### Finding the strain along [1-100] under uniaxial stress that gives W2Se3S (P3m1) a chosen volume per atom

We look for the strain along [1-100] under uniaxial stress at which W2Se3S (P3m1) has a volume per atom of 19.34 Å³. A result within 0.01 Å³ of this counts as a match. All runs use vdW-DF-C09 in SIESTA 5.4.2. The settings available to us are limited to -1.5, -1, -0.5 and 0 %, so the search has to stay within these values.

To start, we run the calculation at 0 %. It gives 19.48 Å³.

The value so far is too high. We know that stretching a crystal usually gives it more volume, so the next setting should lie on the side this points to. We try -1 %, which gives 19.36 Å³.

We are closer now, though not yet there. Continuing the same way to -1.5 % gives 19.30 Å³.

The search ends without a matching setting. The target of 19.34 Å³ lies between the results for -1.5 % and -1 %, which are neighbouring settings, but neither result is within the tolerance. The closer of the two is -1 %, with 19.36 Å³. A straight line between the two results would reach the target at about -1.17 %.